Among 11 crystals of space group P4/mmm, I looked for one with a linear thermal expansion coefficient at 300 K of 42.54 ×10⁻⁶/K (within 1.00 ×10⁻⁶/K), calculating candidates one by one with PET-OMAD-S in UPET 0.3.1. The table below gives the shear modulus of the candidates, taken from earlier calculations.

```
candidate,shear modulus (GPa)
Mg4GePb,30
Na4SeS,15
K2IBr,6
RuOsSi2,122
CaCdO2,64
BaCaS2,30
Na2BrCl,14
Sc2AgRh,42
K4SeS,10
Li4SeS,28
Rb2IBr,6
```

Among crystals of space group P4/mmm, a higher shear modulus has generally gone together with a smaller linear thermal expansion coefficient at 300 K in earlier results. The selection here is guided accordingly.

The calculation for K4SeS, the first candidate, gives 27.38 ×10⁻⁶/K.

Since the result is below the target, I chose a crystal with a lower shear modulus, namely K2IBr (6 GPa), which gave 42.62 ×10⁻⁶/K.

This is the crystal in question, and the search ends after two runs.